Finding a crystal of the desired Debye temperature among crystals of two elements

The question was which of 11 crystals of two elements had a Debye temperature of 606.74 K, within 30.00 K. The Debye temperature was calculated with SG4 in VASP 6.6.1, one candidate at a time.

The table below lists the mean atomic mass of the candidates, which was known before the search began.

| candidate | mean atomic mass (u) |
|---|---|
| TeO3 (R-3c) | 44 |
| SnO2 (Pbca) | 50 |
| Mg2C (antifluorite) | 20 |
| HgS (zinc blende) | 116 |
| SnO2 (rutile) | 50 |
| InSb (zinc blende) | 118 |
| SnO2 (I4_1/amd) | 50 |
| WMo3 (Fm-3m) | 118 |
| ReO3 (ReO3 type) | 59 |
| Be2C (antifluorite) | 10 |
| HgSe (zinc blende) | 140 |

Earlier results for crystals of two elements had shown that those with a higher mean atomic mass mostly had a lower Debye temperature, and this guided the choice.

For SnO2 (I4_1/amd), the first candidate, the Debye temperature was 401.65 K.

Too low a value led to Mg2C, whose mean atomic mass of 20 u was lower. The calculation gave 795.80 K.

A linear estimate from the last two results placed the target near a mean atomic mass of 34 u. The closest remaining candidate was TeO3, with 44 u, which gave 578.79 K.

The crystal examined last was accordingly the one being looked for.